## Finding the share of Sc replaced by Al that gives YSc4N5 (Immm) a chosen volume per atom

For YSc4N5 (Immm), we look for the share of Sc replaced by Al that gives a volume per atom of 10.311 Å³ (within 0.100 Å³). Calculations with PBEsol in VASP will tell us. The available settings are 0, 25, 50, 75 and 100 %. No values in between can be computed here.

Run one, at 100 %, gives 9.668 Å³. We started at the extreme setting. The value was too low. So we can only move in one direction, and 50 % comes next. It gives 10.905 Å³. From a straight line through the last two results, we expect the target near 74 %. The nearest setting on offer is 75 %. There we get 10.306 Å³. The result lies within the tolerance. The search is over after three runs.